To find which of 8 carbon-doped crystals comes within 0.30 eV of a substitution energy of 4.90 eV, I ran HSE06 in the unnamed code for one candidate at a time.

Earlier calculations already give the distance to the site's neighbours of every candidate. They are listed below.

| candidate | crystal structure | defect | mean distance to neighbours (Å) |
|---|---|---|---|
| SrTiO3 | I4/mcm | C-doped, cell of 40 atoms | 2.072 |
| Hf4InN3 | P6_3/mmc | C-doped, cell of 48 atoms | 2.237 |
| Sc3InN2 | P6_3/mmc | C-doped, cell of 36 atoms | 2.253 |
| PbTiO3 | P4mm | C-doped, cell of 30 atoms | 2.010 |
| NbO | Pm-3m | C-doped, cell of 24 atoms | 2.068 |
| Zr3InN2 | P6_3/mmc | C-doped, cell of 36 atoms | 2.280 |
| ZrSiO4 | I4_1/amd | C-doped, cell of 36 atoms | 1.781 |
| Zr2InN | P6_3/mmc | C-doped, cell of 32 atoms | 2.270 |

In earlier results for carbon-doped crystals, the substitution energy was mostly lower where the distance to the site's neighbours was larger. I took this as the guide for the search.

I started with C-doped Zr3InN2. Its substitution energy comes out as 1.35 eV. The result is below the target, so I took C-doped NbO, with a smaller distance to the site's neighbours of 2.068 Å. It gives 4.02 eV. The last two results give a linear estimate of about 1.998 Å for the distance to the site's neighbours. Among the remaining candidates, C-doped PbTiO3 is nearest at 2.010 Å. It gives 8.02 eV. After three runs, I have stopped the search with nothing found. The results and the search rule put the distance to the site's neighbours of the wanted crystal between 2.010 Å and 2.068 Å, with 4.90 eV as the aim, but no candidate left untried lies in that interval. The closest was C-doped NbO, with 4.02 eV.